# Matching a target Young's modulus within crystals of space group P6_3/mmc

The aim was to identify which of 16 crystals of space group P6_3/mmc had a Young's modulus of 135 GPa within 10 GPa. Candidates were calculated one after the other with PBEsol in VASP 6.6.1. Earlier calculations had provided the mean nearest-neighbour distance for every candidate, as summarised in the following table.

| candidate | mean nearest-neighbour distance (Å) |
|---|---|
| LaZnPd2 | 2.72 |
| YGaO3 | 1.99 |
| NaAuTe | 2.92 |
| Ni2Sn | 2.50 |
| CsO | 2.28 |
| Cs2Te | 3.77 |
| YN | 2.30 |
| K3Mo2ClO7 | 2.12 |
| Mg3Cd | 3.07 |
| AlInO3 | 1.94 |
| CoAgO2 | 1.95 |
| NaTaO2 | 2.19 |
| TiMoN2 | 2.13 |
| CaAuSb | 2.89 |
| SrIF | 2.78 |
| HgP2 | 2.57 |

The selection relied on a trend observed earlier for crystals of space group P6_3/mmc: where the mean nearest-neighbour distance was larger, the Young's modulus was mostly lower. First, 120 GPa was obtained for Ni2Sn. This result was too low, so a crystal with a smaller mean nearest-neighbour distance was taken next: YN, with 2.30 Å, gave 139 GPa. The result met the target of 135 GPa within the tolerance, and this crystal was taken as the one sought.